**Target density of ThCu2Sn2 (P4/nmm): determination of the required biaxial strain in the (001) plane**

At which biaxial strain in the (001) plane does the density of ThCu2Sn2 (P4/nmm) come to 9.482 g/cm³, within 0.020 g/cm³? This is answered by r2SCAN calculations carried out in VASP. Results can be obtained at -2, -1, 0, +1 and +2 % and at no intermediate or additional settings.

The calculation at 0 % yields 9.521 g/cm³.

It is known that stretching a crystal usually lowers its density. With the current value too high, +2 % was therefore chosen next, and 9.395 g/cm³ was obtained.

A linear estimate from the last two runs puts the target near +0.6 %. At +1 %, the closest setting available, 9.470 g/cm³ is obtained.

Since the target is reached within the tolerance, the search is complete.